We want to know the thickness of a film with (11-20) faces for which the electron affinity of MgCdS2 (P3m1) comes to 3.610 eV within 0.006 eV. Calculations with r2SCAN, carried out in the unnamed code, will tell us. You are limited to the settings 6.1, 8.1, 10.2 and 12.2 Å, and no runs can be made at values in between.

At 6.1 Å, where we start, the calculation gives 3.379 eV.

Run one took an extreme setting and fell short. Settings on one side are all that is left. Trying 8.1 Å gives 3.595 eV.

That moved us towards the target without reaching it, so the next run is further on, at 10.2 Å. It gives 3.610 eV.

That is close enough to the target of 3.610 eV, and the search stops after three runs.